Search of crystals that contain indium for a target maximum zone-centre phonon frequency without LO shift

Among 16 crystals that contain indium, one with a maximum zone-centre phonon frequency without LO shift of 667 cm⁻¹, within 20 cm⁻¹, is sought. Calculations use PET-OMAD-S in UPET 0.3.1, one candidate per run. The candidates and their known mean atomic mass values are as follows.

| candidate | mean atomic mass (u) |
|---|---|
| ScAl2InN4 (R-3m) | 34 |
| In5As3N2 (R3m) | 83 |
| AlIn2SbP2 (Imm2) | 73 |
| ScGa4InN6 (Cm) | 44 |
| YScInN3 (P3m1) | 48 |
| InAu2Sb3 (P3m1) | 146 |
| KInTeS (Pmm2) | 78 |
| Ga2In3Sb4P (R3m) | 100 |
| Ga2In3N5 (R3m) | 55 |
| Lu3InP (Pm-3m) | 134 |
| AlGa2In3As6 (P31m) | 80 |
| In6Sb2As3P (Cm) | 99 |
| InSiB (P6_3/mmc) | 51 |
| In3AsP2 (I-4m2) | 80 |
| AlInB2N4 (R3m) | 27 |
| In3SbS3 (R3c) | 80 |

For crystals that contain indium, earlier results show that those with a higher mean atomic mass mostly have a lower maximum zone-centre phonon frequency without LO shift. The next candidate is chosen on this basis.

Ga2In3Sb4P is calculated first. Its maximum zone-centre phonon frequency without LO shift is 328 cm⁻¹. To raise the value, a crystal with a lower mean atomic mass is taken: InSiB, at 51 u. Its result is 783 cm⁻¹. By a linear estimate from the last two results, the target lies at a mean atomic mass near 63 u. Ga2In3N5, at 55 u, is the closest remaining candidate and gives 674 cm⁻¹. The target of 667 cm⁻¹ is met by this crystal, and the search stops here.